The question was which of 11 crystals of space group I4mm has a formation energy of −1.2192 eV/atom, within 0.1000 eV/atom. I calculated the formation energy one candidate at a time with PBEsol in Quantum ESPRESSO 7.5. For guidance I had the mean atomic mass of all candidates already, as in this table.

| candidate | mean atomic mass (u) |
|---|---|
| Sr3NbInO7 | 48.55 |
| BaLaScO4 | 55.03 |
| Zr3HfSi4Se4 | 73.37 |
| Sr3NbGaO7 | 44.79 |
| LiTlNiF4 | 49.43 |
| Ge4PbTe2Se3 | 98.98 |
| Sr3NbAlO7 | 41.23 |
| TaNbSe5 | 95.53 |
| Sr3HfGeO7 | 52.16 |
| Ca3NiReSe7 | 76.49 |
| NbVMo | 79.93 |

Earlier results for crystals of space group I4mm show that those with a higher mean atomic mass mostly have a higher formation energy as well, so I used that to guide the choice. The first candidate was TaNbSe5, and its formation energy came out as −0.2181 eV/atom. With the result too high, NbVMo came next because of its lower mean atomic mass (79.93 u). It gave −0.0667 eV/atom. That moved away from the target. So for NbVMo the mean atomic mass alone doesn't decide it. Since the result was too high, I moved to a crystal with a lower mean atomic mass, BaLaScO4 (55.03 u), and got −3.3021 eV/atom. A linear estimate from the last two results gives a mean atomic mass of about 71.06 u. The nearest candidate still left was Zr3HfSi4Se4 (73.37 u), which gave −1.1560 eV/atom. This one fits, and the search ended after four runs.